### Which pressure gives the wanted lattice parameter a for Ge2Sn2TeSe3 (P4/mmm)

This search looks for the pressure that gives Ge2Sn2TeSe3 (P4/mmm) a lattice parameter a of 5.7756 Å. The tolerance is 0.0030 Å. Each run uses LDA in CP2K 2026.2. The search is limited to 0, 0.5, 1 and 2 GPa. Runs cannot be made at any other setting.

The first run is at 0.5 GPa. It gives 5.7911 Å. The value so far is too high. It is known that pressure usually shortens the lattice parameters. The next setting is therefore 2 GPa. It gives 5.7473 Å.

The last two runs define a straight line. It meets the target near 1.03 GPa. The run is made at 1 GPa, the nearest setting, and gives 5.7762 Å. The result meets the target of 5.7756 Å within the tolerance. The search stops after three runs.